Target: an effective electron mass of 1.33 mₑ, within 0.04 mₑ. The candidates are 11 crystals of four elements. Their effective electron mass is calculated one by one with PBE in FLEUR. Relaxation of the structures was done first, with PBEsol. The table below shows the band gap for each candidate. These values come from earlier calculations.

```json
[
  {"candidate": "ScAlInN3", "structure": "Cm", "band gap (eV)": 1.71},
  {"candidate": "MgZnGeO3", "structure": "P3m1", "band gap (eV)": 0.83},
  {"candidate": "LaYAl2O6", "structure": "P4/mmm", "band gap (eV)": 3.18},
  {"candidate": "RbK2Au3Sb2", "structure": "R3m", "band gap (eV)": 1.03},
  {"candidate": "Na2Al3AgO6", "structure": "C2/m", "band gap (eV)": 2.19},
  {"candidate": "ZnCdH2F2", "structure": "Cmmm", "band gap (eV)": 0.95},
  {"candidate": "LaAlPbO4", "structure": "I4mm", "band gap (eV)": 2.41},
  {"candidate": "AlInCu2O4", "structure": "P2/m", "band gap (eV)": 1.09},
  {"candidate": "K2Na2HCl3", "structure": "I4/mmm", "band gap (eV)": 3.99},
  {"candidate": "LaLuAl2O6", "structure": "R32", "band gap (eV)": 4.94},
  {"candidate": "Sc2AlInO6", "structure": "R3", "band gap (eV)": 3.88}
]
```

Among crystals of four elements, a larger band gap mostly goes with a larger effective electron mass. Earlier results show this. The choice of candidate follows from it.

The search starts with Sc2AlInO6. The result is 0.51 mₑ.

The result is below the target. So a crystal with a larger band gap comes next: LaLuAl2O6, at 4.94 eV. It yields 1.77 mₑ.

The result is above the target. So a crystal with a smaller band gap comes next: K2Na2HCl3, at 3.99 eV. It yields 1.34 mₑ.

That is the crystal looked for. No further candidates are needed.